### Reaching a target lattice parameter a in WO3 (ReO3 type) by adjusting the pressure

The question here is at which pressure the lattice parameter a of WO3 (ReO3 type) reaches 3.7626 Å, within 0.0040 Å. We answer it with PBEsol calculations in VASP. The available settings are limited to 0, 5, 10 and 20 GPa.

We start at 0 GPa and get 3.8082 Å. Our current value is too high, and pressure usually shortens the lattice parameters. The search therefore moves to 10 GPa, which gives 3.7612 Å. This lies within the tolerance around the target of 3.7626 Å, and the search stops after two runs.